An elastic constant C11 of 63.72 GPa, to within 9.00 GPa, is sought among 14 crystals that contain lanthanum. Each candidate in turn is calculated with MACE-MPA-0 in MACE 0.3.16. Previous calculations give the mean nearest-neighbour distance for each of the candidates. These values are set out in the table that follows.

| candidate | mean nearest-neighbour distance (Å) |
|---|---|
| LaCr2BO6 (R32) | 1.7719 |
| La2ScInO6 (R3) | 2.1757 |
| LaGeB12 (P4/mmm) | 1.8657 |
| Sr2LaRuO6 (R-3) | 2.1373 |
| LaMg (CsCl type) | 3.4335 |
| La2TiCuO6 (Fm-3m) | 2.1131 |
| La2Si3N4O3 (P-42_1m) | 1.8232 |
| LaZn (CsCl type) | 3.2592 |
| Cs2LaTa2O8 (P4/mmm) | 2.3128 |
| La4P2S3 (P-6m2) | 2.8677 |
| LaCeH6 (R-3m) | 2.3363 |
| LaYTi2O6 (P-3m1) | 2.0526 |
| LaSmCuO4 (I4mm) | 2.1882 |
| La2MnAl8 (P4/mmm) | 2.8572 |

The choice is guided by earlier results for crystals that contain lanthanum: within that group, those with a larger mean nearest-neighbour distance mostly show a lower elastic constant C11.

1. First, LaYTi2O6 is calculated, giving an elastic constant C11 of 180.34 GPa.
2. Too high, so the search moves to a larger mean nearest-neighbour distance. La2MnAl8, at 2.8572 Å, yields 144.30 GPa.
3. The value is too high. A crystal with a larger mean nearest-neighbour distance is taken next, LaZn (3.2592 Å), and gives 61.24 GPa.

The search therefore ends here, after three runs, with this crystal as the answer.